Biaxial strain in the (001) plane required for a given minimum direct gap in AuI (P4_2/ncm)

Calculations with SCAN in VASP locate the biaxial strain in the (001) plane that brings the minimum direct gap of AuI (P4_2/ncm) to 2.048 eV, within 0.020 eV. The crystal structures were relaxed beforehand with PBE+D3(BJ). The computed data cover only the settings 0, +1.5, +3 and +4.5 %.

Run one, at 0 %, gives 1.781 eV.

With the first run at the end of the range already too low, the remaining candidates lie on one side. Of these, +1.5 % comes next and gives 1.925 eV.

A straight line through the last two runs reaches the target at about +2.8 %, and the nearest available setting, +3 %, gives 2.042 eV.

The target of 2.048 eV is thus met within the tolerance.